### On the biaxial strain in the (001) plane required for a given density of Ta2NbWO8 (Imm2)

The aim is to find the biaxial strain in the (001) plane at which the density of Ta2NbWO8 (Imm2) equals 8.98 g/cm³, within a tolerance of 0.01 g/cm³. The calculations use PET-MAD-S 1.6 in UPET 0.3.1. The set of settings at which calculations were possible is limited to -1.6, -0.8, 0, +0.8 and +1.6 %.

Calculated at 0 %, the value is 9.13 g/cm³. At this stage the result is too high. It is known that stretching a crystal usually lowers its density, and the search therefore moves to +1.6 %. This setting gives 8.98 g/cm³. The result is therefore within the tolerance, and the search concludes.